The question addressed here was at which biaxial strain in the (0001) plane the in-plane stress of TaNb2N3 (P-6m2) would equal 19.02 GPa to within 2.00 GPa. It was answered with PET-OMat-S calculations in UPET. The grid of settings comprised -3, -1.5, +1.5 and +3 % only.

The search began at +1.5 %, where the value was 10.14 GPa.

The result was too low. It is known that more stretching needs more tensile stress. The search therefore moved to +3 %, and this run gave 18.64 GPa. The result met the target of 19.02 GPa within the tolerance, so no further runs were made.